**Search among crystals that contain aluminium for a crystal with a prescribed formation energy**

We sought which of 10 crystals that contain aluminium has a formation energy of -0.75 eV/atom, within 0.06 eV/atom, calculating the formation energy one candidate at a time with PBEsol in VASP 6.6.1. Earlier calculations provide the volume per atom for every candidate, as summarized below.

| candidate | structure | volume per atom (Å³) |
|---|---|---|
| AlBN2 | R3m | 8.196 |
| Al3SbAs2 | C222 | 24.930 |
| NbAlO4 | P-4m2 | 9.726 |
| Sc4AlGa2BN8 | P1 | 10.707 |
| AlAgPt2F12 | P-1 | 13.269 |
| Al2Ga3InN6 | R3 | 11.653 |
| Al2Ga3InN6 | P3m1 | 11.709 |
| Al4Ni3Os | Im-3m | 12.260 |
| AlGa2As3N6 | Cm | 13.354 |
| AlGa2In2As4P | Cm | 24.223 |

For crystals that contain aluminium, earlier results indicate that the formation energy is mostly higher where the volume per atom is larger. We use this to guide the choice. The first candidate is AlBN2, with a calculated formation energy of -1.07 eV/atom. As the result is too low, Sc4AlGa2BN8 was taken next because of its larger volume per atom, 10.707 Å³, and it gives -1.19 eV/atom. Contrary to the rule of thumb, the result for Sc4AlGa2BN8 moved away from the target, which shows that the volume per atom alone does not determine the outcome. Since the result falls short of the target, we moved to a larger volume per atom and calculated AlGa2As3N6 (13.354 Å³), obtaining -0.18 eV/atom. On a linear estimate, the target should be met at a volume per atom near 11.860 Å³. Al2Ga3InN6 (P3m1), with a volume per atom of 11.709 Å³, is the nearest of the remaining crystals and gives -0.77 eV/atom. This matches the target of -0.75 eV/atom within the tolerance, so this crystal is the one in question.